# Screening minimum direct gaps of crystals that contain silicon

The aim is a minimum direct gap of 1.6 eV, within 0.2 eV, among 13 crystals that contain silicon. Each candidate gets its own optB88-vdW calculation in VASP. The geometries used here come from an earlier relaxation with PBEsol.

Known mean atomic mass for all candidates:

| candidate | structure | mean atomic mass (u) |
|---|---|---|
| Si2GeC | I-42d | 35.2 |
| SiO2 | P6_222 | 20.0 |
| Lu2Si2O7 | C2/m | 47.1 |
| Si2GeN4 | P2_1/m | 26.4 |
| SiC | P3m1 | 20.0 |
| SiSnSe2S2 | C2 | 61.5 |
| Si5Ge7 | Cm | 54.1 |
| SiGe3O8 | C2/m | 31.2 |
| ScInSi2O7 | C2 | 29.8 |
| SiGe5 | P3m1 | 65.2 |
| Si2GeO6 | C222 | 25.0 |
| Li4SiCS6 | C2 | 21.7 |
| ZrSiO4 | P-3m1 | 30.6 |

Previous data on crystals that contain silicon link a higher mean atomic mass to a smaller minimum direct gap in most cases, and that steers which candidate comes next.

A first calculation on Si2GeN4 returns 3.9 eV.

With the value too high, Lu2Si2O7 comes next for its higher mean atomic mass of 47.1 u, and it gives 4.8 eV.

Lu2Si2O7 moves the value away from the target, contrary to the rule of thumb. The mean atomic mass alone does not decide the outcome, so the search continues. With the value too high, SiGe5 comes next for its higher mean atomic mass of 65.2 u, and it gives 0.2 eV.

The linear estimate from the last two results is a mean atomic mass of about 59.7 u. Of the crystals left, SiSnSe2S2, at 61.5 u, is nearest, and it gives 1.7 eV.

That matches the target within tolerance, and the search ends with this crystal.